### Finding the share of Te replaced by S at which ZrVTe8 (P422) reaches a target mean nearest-neighbour distance

At what share of Te replaced by S is the mean nearest-neighbour distance of ZrVTe8 (P422) 2.8454 Å, to within 0.0300 Å? We find out with PBEsol calculations in VASP. Runs are possible only at 0, 62.5, 87.5 and 100 %.

Starting at 100 %, the calculation returns 2.2106 Å. The first run uses the setting at one end of the range and gives a value that is too low. Only settings on one side remain, so 62.5 % comes next. It gives 2.4664 Å. The last two runs, joined by a straight line, point to about 7 %. The next run, at 0 %, the nearest available setting, gives 2.8270 Å. With this result inside the tolerance, the search ends. It takes three runs in all.